This brief records a search among 12 crystals of three elements for a volume per atom of 11.601 Å³ (tolerance 0.020 Å³). Each candidate is calculated in turn with LAMMPS at the MEAM level. Known values of mean atomic mass for the candidates are listed in the following table.

| candidate | structure | mean atomic mass (u) |
|---|---|---|
| Fe3CoNi | Fmm2 | 57.0 |
| Fe2CoNi | I-4m2 | 57.3 |
| Fe3Co3Ni2 | Pmmm | 57.7 |
| FeCo4Ni3 | P-4m2 | 58.5 |
| TiAlN2 | P4/mmm | 25.7 |
| MnFeCo | I4mm | 56.6 |
| Al3CoNi2 | Cmmm | 42.9 |
| MnCo2Ni5 | Cmmm | 58.3 |
| FeCo2Ni | Pmm2 | 58.1 |
| Fe2CoNi2 | R-3m | 57.6 |
| MnFe3Ni12 | P4/mmm | 57.9 |
| MnFe2Co | P2/m | 56.4 |

The selection is guided by a trend seen in earlier results for crystals of three elements: those with a higher mean atomic mass tend to have a smaller volume per atom. The first candidate is MnCo2Ni5, with a volume per atom of 11.126 Å³. Since the value falls short of the target, the next candidate has a lower mean atomic mass. This is MnFe2Co (56.4 u), which yields 11.629 Å³. Being too high, the last result points to a higher mean atomic mass. Fe3CoNi, with 57.0 u, is calculated next and gives 11.498 Å³. Being too low, the last result points to a lower mean atomic mass. MnFeCo, with 56.6 u, is calculated next and gives 11.612 Å³. This is the crystal that was sought, and the search ends here.